At which biaxial strain in the (11-20) plane does the strain normal to the plane of Fe5Ni (R-3m) reach −2.48 %, to within 0.20 %? Calculations with MEAM in LAMMPS can answer that. The calculations can only be run at a fixed set of settings: -1.6, -0.8, +0.8 and +1.6 %.

To begin with, a calculation at −0.8 % yields 1.03 %. The result so far is too high, and physics points the way: a crystal that is stretched in a plane usually gets thinner across it. Moving accordingly to +0.8 % gives −1.13 %.

A straight line through the last two runs reaches the target at about +1.80 %. The nearest available setting is +1.6 %, which gives −2.44 %. That meets the target within the tolerance, so no further runs are needed.